# Tuning the band gap of SiSnC2 (R3m) by share of Si replaced by Ge

For SiSnC2 (R3m), we look for the share of Si replaced by Ge that gives a band gap of 1.17 eV within 0.01 eV, using PBE calculations in VASP 6.6.1. The setup permits runs at 0, 33.3, 66.7 and 100 %. No intermediate or further settings enter the calculation.

At 33.3 %, the first calculation yields 1.07 eV. This is too low, and one run does not show which way to go, so we make a second run at 100 %. It gives 1.22 eV.

From a linear estimate through the last two points, the target lies at about 78 %. At the nearest setting, 66.7 %, we find 1.17 eV. The result meets the target of 1.17 eV within the tolerance, so the search stops here.